**A screen of crystals that contain tungsten for a chosen Drude plasma energy**

Which of 10 crystals that contain tungsten has a Drude plasma energy of 6.059 eV, within 0.200 eV? The Drude plasma energy is calculated for one candidate at a time with r2SCAN in the unnamed code. Values of the volume per atom are already available for all candidates from earlier calculations and are summarized in the following table.

| candidate | volume per atom (Å³) |
|---|---|
| TaW2Mo (F-43m) | 16.240 |
| TiW2 (I4/mmm) | 15.924 |
| Ru2WMo (P4/mmm) | 14.648 |
| TiW2CN2 (Cm) | 10.032 |
| TaW3 (Cmmm) | 16.333 |
| Nb3W (Fm-3m) | 17.345 |
| AlWC2 (P3m1) | 12.602 |
| TiWGe2 (P4mm) | 15.521 |
| TiW (Fd-3m) | 16.039 |
| NbWC (Pmn2_1) | 13.124 |

Earlier results for crystals that contain tungsten show that those with a larger volume per atom mostly have a higher Drude plasma energy. This tendency guides the choice among the candidates.

Starting with AlWC2, we obtain a Drude plasma energy of 3.382 eV. Since the result is too low, the next candidate should have a larger volume per atom. We choose TiWGe2, with 15.521 Å³, and obtain 5.268 eV. A linear estimate from the last two results places the target near a volume per atom of 16.745 Å³. The closest remaining candidate is TaW3 (16.333 Å³), which yields 6.562 eV. From the last two results, a linear estimate suggests a volume per atom of about 16.017 Å³. We therefore calculate TiW, whose volume per atom of 16.039 Å³ is the closest left, and obtain 6.879 eV. The calculation for TiW does not follow the rule of thumb, since the result moves away from the target. Other factors besides the volume per atom matter, so we continue. Since the result is too high, the next candidate should have a smaller volume per atom. We choose TiW2, with 15.924 Å³, and obtain 6.112 eV. With this result, the crystal sought has been found, after five runs in total.